In this example we wanted to know at which biaxial strain in the (0001) plane the band gap of Al2AsP (R3m) reached 1.436 eV, within 0.009 eV. We answered this with PBE+D3 calculations in GPAW 26.7.0. All structures had been relaxed with PBEsol before we ran the calculations described here. We could only run calculations at -1, -0.5, 0, +0.5 and +1 %, so we limited the search to these settings.

At +1 %, the first calculation gave 1.471 eV.

We had started at one end of the range, and the result there was already too high. Because no setting lay further out on that side, the search could only continue in the other direction. The next run used +0.5 % and returned 1.436 eV. This was within the tolerance, so the search stopped here.